For BN (wurtzite), the question was at which thickness of a film with (11-20) faces its minimum direct gap would equal 4.27 eV, to within 0.08 eV. Runs with PBE in VASP 6.6.1 were made to answer it. Only the settings 3.8, 5.1, 6.4 and 7.7 Å were available for the runs.

Starting at 6.4 Å, the first result was 4.00 eV. The value was too low. Since one run alone did not show which way to go, a second run followed at 5.1 Å, giving 3.92 eV.

Reversing the direction of the last step, a run at 7.7 Å gave 4.23 eV. The result lay within the tolerance of the target, so the search for 4.27 eV was complete after three runs.